## Matching a wanted effective hole mass among crystals of space group P3m1 that contain selenium

We search 8 crystals of space group P3m1 that contain selenium for an effective hole mass of 0.35 mₑ, allowing a deviation of 0.01 mₑ. The calculations, one candidate at a time, use PBE in FLEUR MaX-R8.1. Before these calculations, all structures were relaxed with a different method, PBEsol.

For every candidate the band gap is known from earlier calculations, and the table below summarises these values.

| candidate | band gap (eV) |
|---|---|
| NaBiTeSe | 0.846 |
| Pb2SeS | 1.143 |
| ZnPbSeS | 0.680 |
| NaSbTeSe | 0.371 |
| Zn3SeS2 | 1.621 |
| ZnCd2Te2Se | 0.449 |
| ZnBeTeSe | 1.427 |
| MgZnSe2 | 1.694 |

Since earlier results for crystals of space group P3m1 that contain selenium show that those with a larger band gap mostly have a larger effective hole mass, we let the band gap guide our choice.

We start with ZnBeTeSe, whose effective hole mass comes out as 0.33 mₑ. Because the value is below the target, we look for a larger band gap and take Zn3SeS2 (1.621 eV). Its result is 0.33 mₑ. The result lies below the target. Following the rule of thumb, we pick a crystal whose band gap is larger, namely MgZnSe2 (1.694 eV), and obtain 0.35 mₑ. This matches the target of 0.35 mₑ, so the search stops after three runs.